The target is a density of 4.85 g/cm³ within 0.40 g/cm³. Candidates are 13 crystals of three elements, calculated successively with PBEsol in VASP.

Each candidate's mean atomic mass is available beforehand:

```
candidate                  mean atomic mass (u)
CaMgF4 (R-3m)                             23.40
LiHF2 (P4/mmm)                            11.49
In8Sb3As5 (R3m)                          103.65
Ti2HC (R-3m)                              27.19
Zr5Au7Sn4 (P1)                           144.36
BaPd2As2 (P4/mmm)                        100.00
KAg4Br (I4/mcm)                           91.75
Tl2SbP3 (P-4m2)                          103.91
KMgI3 (P1)                                88.82
TaPt2N3 (Cmmm)                           102.19
NbHg2Sb3 (P2_1)                          143.23
MgAgH3 (cubic perovskite)                 27.04
Zn2CdN2 (P-3m1)                           54.24
```

Among crystals of three elements, a higher mean atomic mass has mostly gone with a higher density in earlier results, and this guides the search. First, NbHg2Sb3 is calculated: 9.88 g/cm³. The value is too high. KMgI3, with a lower mean atomic mass (88.82 u), gives 3.85 g/cm³. Linear estimation suggests a mean atomic mass of about 97.84 u. Among those left, BaPd2As2 (100.00 u) is closest, with a result of 7.84 g/cm³. Joining the last two results by a straight line gives a mean atomic mass of about 91.62 u for the target. KAg4Br, with 91.75 u, is nearest and gives 4.81 g/cm³. With this result, the crystal matching 4.85 g/cm³ is found.